For Be2C (antifluorite), the aim is to find the strain along [111] under uniaxial stress at which the volume per atom comes to 6.831 Å³, within 0.006 Å³, using optB86b-vdW calculations in VASP. Only the settings -0.8, 0, +0.8 and +1.6 % were available for the runs.

With 0 % as the first setting, the result is 6.793 Å³.

It is known that stretching a crystal usually gives it more volume. With the present value too low, the next run therefore uses +0.8 %, which yields 6.834 Å³. This is within the tolerance, so the search ends here.